Exercise: choosing among crystals that contain cadmium by volume per atom

Problem: 11 crystals that contain cadmium are candidates for a volume per atom of 31.42 Å³, within 0.80 Å³. We calculate them one by one with SevenNet-0+D3(BJ) in SevenNet.

The table below lists the mean atomic mass of each candidate, known in advance.

| candidate | structure | mean atomic mass (u) |
|---|---|---|
| Mg2Zn3Cd2Se7 | R3m | 73.03 |
| CdTiO3 | R3c | 41.65 |
| CdCu2SnO4 | C2/m | 52.78 |
| Zn2Cd4Te5Se | Pmm2 | 108.11 |
| Zn2Cd3Sn3O8 | C2 | 59.51 |
| Zn5CdSe6 | Amm2 | 76.09 |
| ZnCd2O3 | Cmc2_1 | 56.37 |
| RbCdCO3F | P-6m2 | 39.55 |
| KCdSb | P4/nmm | 91.09 |
| ZnCdP2O6 | R3 | 33.57 |
| CdH2O2 | P-3m1 | 29.28 |

Use the trend found earlier for crystals that contain cadmium: a higher mean atomic mass mostly means a larger volume per atom.

The first candidate is RbCdCO3F, with a volume per atom of 14.83 Å³. This is too low, so a crystal with a higher mean atomic mass comes next: KCdSb, with a mean atomic mass of 91.09 u. It gives 31.21 Å³. This is the crystal sought, found after two runs.